The minimum direct gap of SrSe (rock salt) as a function of shear strain between [001] and [110], and where it meets the target

At what shear strain between [001] and [110] does the minimum direct gap of SrSe (rock salt) come to 3.57 eV, within 0.01 eV? Calculations with HSE06@PBE in GPAW will settle this. For the structures themselves we relied on a previous relaxation with LDA. The calculations are limited to a fixed set of settings, namely 0, +1.2, +2.4 and +3.6 %, and no values in between are available.

The first run, at 0 %, gives 3.65 eV.

With the first run at one end of the range and its value too high, there is only one direction left to search. +2.4 % comes next and yields 3.60 eV.

The straight line through the two most recent results crosses the target close to +3.8 %. So we run at +3.6 %, the nearest setting, and get 3.57 eV.

With this the target of 3.57 eV is reached within the tolerance, and the search ends after three runs.